Searching crystals of space group P-62m for one with a wanted density

Finding which of the 13 crystals of space group P-62m has a density of 5.98 g/cm³, within 0.20 g/cm³, meant calculating the candidates one after the other, which I did with LDA in CP2K. The table below lists the mean atomic mass of each candidate, which was already known.

```
candidate    mean atomic mass (u)
AlGa2B3P3N3                    28
Ti3Co3Si2Ge                    50
CaAgP                          60
TiCrP                          44
ScB5N6                         15
ZnNiAg                         77
BSbN2                          40
Ca3Ag3As2P                     69
InB5N6                         21
AlB5N6                         14
GaB5N6                         17
Ni6BC2                         43
B6SbN5                         21
```

For crystals of space group P-62m, earlier results show the mean atomic mass and density mostly rise together: where the mean atomic mass is higher, the density is mostly higher as well. That guided the choice.

1. To begin with I took GaB5N6, which gave 3.05 g/cm³.
2. Being too low, the result pointed to a crystal with a higher mean atomic mass. That was TiCrP, at 44 u, with a result of 5.99 g/cm³.

That makes this crystal the one being looked for, and the search stops here.